**Finding the share of Cs replaced by K that gives CsF (rock salt) its wanted effective electron mass**

The task: find the share of Cs replaced by K that gives CsF (rock salt) an effective electron mass of 0.50 mₑ, within 0.01 mₑ. We use PBEsol in the unnamed code. Only the settings 0, 25, 50, 75 and 100 % are available for a run, and the search stays within them.

At 50 %, the first calculation yields 0.47 mₑ. The value is too low, but one run cannot tell us the direction. So we try 100 % and obtain 0.54 mₑ. The last two runs, joined by a straight line, point to about 71 %. At 75 %, the nearest available setting, we find 0.50 mₑ. With this value inside the tolerance, no further run is needed.

We now gather the runs described so far into one table, keeping the order in which they are carried out.

| share replaced (%) | electron mass (mₑ) |
|---|---|
| 50 | 0.47 |
| 100 | 0.54 |
| 75 | 0.50 |